The aim is to find the share of As replaced by P at which ScAs (rock salt) has a maximum zone-centre vibration frequency of 330 cm⁻¹ to within 4 cm⁻¹, using PBEsol in VASP 6.6.1. The settings open to us are limited to 0, 25, 50, 75 and 100 %.

The run at 75 % comes out at 311 cm⁻¹. The value lies below the target, so a second point at 25 % was calculated to fix the direction. It gives 275 cm⁻¹. Wrong direction: the other side, at 100 %, yields 331 cm⁻¹. This is close enough to 330 cm⁻¹, and the search ends after three runs. For exactly 330 cm⁻¹, interpolation between the runs suggests about 98.8 %.